## Finding the share of B replaced by Ga that gives BP (zinc blende) a chosen mean nearest-neighbour distance

Target: a mean nearest-neighbour distance of 2.17 Å for BP (zinc blende), within 0.02 Å. The setting to vary is the share of B replaced by Ga. All runs use PBE in GPAW. The search is limited to 0, 25, 50, 75 and 100 %. Runs cannot be made at any other setting.

The search starts at 25 %. The result is 2.06 Å. The result lies below the target. A second setting is needed to see the trend. At 0 %, the value is 1.97 Å. The last two runs define a straight line. It meets the target near 56 %. The run is made at 50 %, the nearest setting, and gives 2.13 Å. Right direction, too small a step. The search continues at 100 %. It gives 2.40 Å. The results at 50 % and 100 % bracket the target. So 75 %, which lies between, is tried next. It gives 2.18 Å. The result meets the target of 2.17 Å within the tolerance. The search stops after five runs.